Selecting one of the crystals that contain lithium by its band gap

Among 13 crystals that contain lithium, I looked for one with a band gap of 0.5 eV (within 0.1 eV), calculating candidates one by one with PBE in Quantum ESPRESSO. Earlier calculations provide the mean nearest-neighbour distance for every candidate, as shown in the following table.

```
candidate   structure  mean nearest-neighbour distance (Å)
LiSbO2           R-3m                                 2.34
LiNbWO6            R3                                 1.88
Li2TiF6      P4_2/mnm                                 1.93
Li2TaPO6         P4/m                                 1.89
Li2NbF6         P-31m                                 2.01
Li2TiWO6           R3                                 1.89
Li2Pd          P6/mmm                                 2.54
NaLiNbSe2        P3m1                                 2.69
NaLiZr4O8       F-43m                                 2.17
LiY3Cd2Pd2       R-3m                                 2.91
LiNiO2           R-3m                                 2.01
Li2Be2GeS        P4mm                                 2.39
LiMoP2O8       P2_1/c                                 1.59
```

The choice of the next candidate is guided by earlier results for crystals that contain lithium, in which a larger mean nearest-neighbour distance mostly coincided with a smaller band gap. For the first candidate, LiNbWO6, the band gap comes out as 2.9 eV. Since the result is above the target, I chose a crystal with a larger mean nearest-neighbour distance, namely Li2Pd (2.54 Å), which gave 0.0 eV. A linear estimate from the last two results points to a mean nearest-neighbour distance near 2.43 Å. The closest remaining candidate is Li2Be2GeS, at 2.39 Å, which gives 0.5 eV. This is the crystal in question, and the search ends after three runs.